**Tuning the density of TaW (Cmmm) by strain along [100] under uniaxial stress**

The aim was to find the strain along [100] under uniaxial stress that brings the density of TaW (Cmmm) to 17.457 g/cm³, within 0.020 g/cm³. I calculated it with RPBE in Quantum ESPRESSO 7.5. Calculations are possible at -3, -1.5, 0, +1.5 and +3 % only, and at no other setting.

The first run, at 0 %, gives 17.540 g/cm³.
So far the value is too high. Since stretching a crystal usually lowers its density, I moved to +3 %, which gives 17.367 g/cm³.
A straight line through the two latest runs points to about +1.4 %. The nearest available setting is +1.5 %, where I obtained 17.460 g/cm³.
The result meets the target of 17.457 g/cm³ within the tolerance, so the search ends after three runs.